The aim is the share of C replaced by B that brings the volume per atom of NbV2C3 (P-3m1) to 10.03 Å³ within 0.05 Å³. The calculations use MACE-MPA-0 in MACE. Calculations are available only at 0, 33.3, 66.7 and 100 %.

The first run, at 66.7 %, gives 10.41 Å³.

The value is too high. One run cannot indicate the direction, so we add a second run at 100 %, which gives 10.71 Å³.

A straight line through the last two runs reaches the target at about 25 %. The nearest available setting, 33.3 %, gives 10.05 Å³.

The target of 10.03 Å³ is thus met within the tolerance, and the search stops here.

The following table summarizes all runs in the order in which they were carried out.

| share replaced (%) | volume per atom (Å³) |
|---|---|
| 66.7 | 10.41 |
| 100 | 10.71 |
| 33.3 | 10.05 |